Matching a desired elastic constant C33 across crystals of space group P6/mmm

We sought which of 13 crystals of space group P6/mmm has an elastic constant C33 of 79 GPa, within 10 GPa, calculating the elastic constant C33 one candidate at a time with MACE-MPA-0 in MACE.

Table entries below give the mean nearest-neighbour distance of each candidate as known from earlier calculations.

```
candidate  mean nearest-neighbour distance (Å)
CeYIr6B4                                2.3476
MgGa6Fe6                                2.5435
LaGa2                                   2.7870
KGa9Co2                                 2.5530
Cs2Zn3N2O                               2.4449
In2Ni3Sn                                2.6355
BaGe5                                   2.7965
SrGa2                                   2.8342
TaCo6Ge6                                2.4310
MnCoSn2                                 2.6374
ThNi2                                   2.5929
MgCo6Si6                                2.3582
YGa5                                    2.8023
```

In earlier results for crystals of space group P6/mmm, crystals with a larger mean nearest-neighbour distance mostly had a lower elastic constant C33, which guides the selection here.

1. We began with CeYIr6B4, whose elastic constant C33 comes out as 313 GPa.
2. Being too high, this led us to a candidate with a larger mean nearest-neighbour distance, namely MnCoSn2 (2.6374 Å), for which the calculation gives 236 GPa.
3. With the result above the target, we turned to YGa5, whose mean nearest-neighbour distance of 2.8023 Å is larger, and found 62 GPa.
4. A linear estimate from the last two results places the target near a mean nearest-neighbour distance of 2.7862 Å. The closest remaining candidate is LaGa2, with 2.7870 Å. It gives 102 GPa.
5. The value lies above the target, and the next candidate, BaGe5, has a larger mean nearest-neighbour distance of 2.7965 Å. It yields 79 GPa.

With this result, the search has found the crystal it was looking for, after five runs.